## Determination of the biaxial strain in the (100) plane that yields a prescribed volume per atom in Ni3PtGe4 (Pm)

The biaxial strain in the (100) plane at which the volume per atom of Ni3PtGe4 (Pm) reaches 14.67 Å³, within 0.01 Å³, is sought here by calculations with MACE-MPA-0 in MACE. The settings considered here are restricted to 0, +0.75, +1.5 and +2.25 %.

The first run, at +2.25 %, yields 14.85 Å³. It is known that stretching a crystal usually gives it more volume. With the current value too high, the calculation was therefore repeated at +1.5 %, which yielded 14.76 Å³.

A linear estimate from the last two runs places the target near +0.75 %. The closest setting available is +0.75 %, and it yields 14.67 Å³. With this value, the target of 14.67 Å³ is met within the tolerance, so the search was ended after three runs.

A complete list of the runs, arranged chronologically, is given in the following table.

```
strain (%)  volume per atom (Å³)
2.25                       14.85
1.5                        14.76
0.75                       14.67
```